This section determines the share of B replaced by C that brings the lattice parameter c of Cr2B (I4/mcm) to 4.2620 Å, to within 0.0070 Å, using r2SCAN as implemented in VASP. Calculations are available only at the settings 0, 25, 50, 75 and 100 %.

The initial run is made at 100 % and gives 4.5250 Å. First run: extreme setting, value too high. Only the settings on one side remain, so 75 % comes next. Result: 4.3610 Å. From the last two runs, a linear estimate puts the target at roughly 60 %. At 50 %, the nearest setting available, the result is 4.2624 Å. This is close enough to the target of 4.2620 Å, and the search stops.

The following table summarizes every run in the order in which it was performed.

| share replaced (%) | c (Å) |
|---|---|
| 100 | 4.5250 |
| 75 | 4.3610 |
| 50 | 4.2624 |